We searched for the share of Mo replaced by Ta that brings the shear modulus of Mo (bcc) to 84.35 GPa within 3.00 GPa, calculating each setting with PET-OMAD-S in UPET 0.3.1. Calculations are available only at 0, 25, 50, 75 and 100 %, so the answer is limited to these settings.

The search began at 50 %, where the value is 53.22 GPa. That falls short of the target. To learn which way to move, we ran a second calculation at 75 %, with a result of 34.65 GPa. By a linear estimate from the last two results the target lies near 8 %, so the next run was at 0 %, the closest available, giving 92.32 GPa. With the target between the values at 0 % and 50 %, we tried 25 %, between the two, which yields 84.35 GPa. This is within the tolerance, which ends the search after four runs.